Search among films that contain zirconium for a crystal with a given ionisation energy

Among 10 films that contain zirconium, we look for one with an ionisation energy of 5.91 eV within 0.10 eV, calculating candidates one at a time with PBEsol in SIESTA. Structural relaxation was carried out beforehand with PBE.

From earlier calculations, the candidates have the following band gaps.

```
candidate	crystal structure	film	band gap (eV)
MgZrO3(11-20)	R3c	5.3 Å	4.26
ZrSiC2(11-20)	R3m	9.9 Å	0.74
MgZrN2(11-20)	R-3m	8.0 Å	0.73
Sr2ZrTiO6(100)	I4/m	11.4 Å	2.88
Li2ZrO3(010)	C2/c	9.1 Å	2.98
ZrO2(100)	Pca2_1	8.0 Å	3.60
ZrTiS4(010)	P2_1/m	5.6 Å	0.54
ZrHfO4(100)	Pmmn	7.2 Å	3.51
ZrGeO4(100)	I-4m2	7.7 Å	2.56
ZrTiO4(100)	C2/m	5.1 Å	2.22
```

The choice uses the trend found earlier for films that contain zirconium: a larger band gap mostly comes with a higher ionisation energy.

First, MgZrO3(11-20) is calculated, giving 6.12 eV. The value exceeds the target, so ZrHfO4(100), with a smaller band gap of 3.51 eV, comes next and gives 5.87 eV. The search therefore ends here, with this crystal as the one sought.